The biaxial strain in its plane needed for a target minimum direct gap in Sc2TeSe2 (single layer)

We want the biaxial strain in its plane at which Sc2TeSe2 (single layer) has a minimum direct gap of 1.85 eV, to within 0.01 eV. To find it we run HSE03 in VASP at several settings. Before these calculations, all structures had been relaxed with PBE. Only -1.5, -0.75, 0, +0.75 and +1.5 % are available as settings for a run.

A first calculation at 0 % yields 1.78 eV. Too low, but one point says nothing about the direction. A second run at -0.75 % gives 1.75 eV. The linear estimate from the two latest results is about +1.75 %. At +1.5 %, the nearest available setting, the result is 1.85 eV. This is close enough to the target of 1.85 eV, and the search stops after three runs.